The question was which of 13 crystals that contain niobium had a shear modulus of 116.98 GPa, within 6.00 GPa. The shear modulus was calculated with PET-MAD-S 1.6 in UPET, one candidate at a time.

Previous calculations supplied the mean nearest-neighbour distance of all candidates, which are set out in the following table.

| candidate | structure | mean nearest-neighbour distance (Å) |
|---|---|---|
| NbMo3N4 | P-3m1 | 2.1825 |
| TiTa2NbC4 | P2/m | 2.2103 |
| NbAl5 | P6_322 | 2.7927 |
| NbW5 | Cmmm | 2.7409 |
| Nb3Te4 | P6_3/m | 2.8039 |
| Nb2AsP | Imm2 | 2.5615 |
| TaNb2Si3C6 | P3m1 | 1.9604 |
| HfTa2NbC4 | I4/mmm | 2.2471 |
| NbCu3S4 | P-43m | 2.3266 |
| TaNbMo2As4 | Pm | 2.5472 |
| Ta3NbC4 | Pm-3m | 2.2334 |
| ZrHfNbN3 | I4mm | 2.2140 |
| HfNb2WN4 | Pmm2 | 2.1835 |

Among crystals that contain niobium, a larger mean nearest-neighbour distance had mostly gone with a lower shear modulus in earlier results. The choice of candidates followed this trend.

The search began with TiTa2NbC4, which gave 163.88 GPa. The result exceeded the target, and a candidate with a larger mean nearest-neighbour distance was chosen, Nb2AsP at 2.5615 Å. This gave 93.18 GPa. As the value was below the target, TaNbMo2As4 was calculated next, having a smaller mean nearest-neighbour distance, 2.5472 Å. It gave 71.05 GPa. With TaNbMo2As4, the search moved away from the target, contrary to the rule of thumb. The mean nearest-neighbour distance clearly did not account for everything, and the search continued. Since the result was too low, the search moved to NbCu3S4, a crystal with a smaller mean nearest-neighbour distance of 2.3266 Å. Its value was 26.85 GPa. The result for NbCu3S4 moved away from the target, against the rule of thumb, so the mean nearest-neighbour distance was not all that counted. The search went on. Since the result was too low, the search moved to ZrHfNbN3, a crystal with a smaller mean nearest-neighbour distance of 2.2140 Å. Its value was 115.26 GPa. This crystal matched the target, and the search was complete after five runs.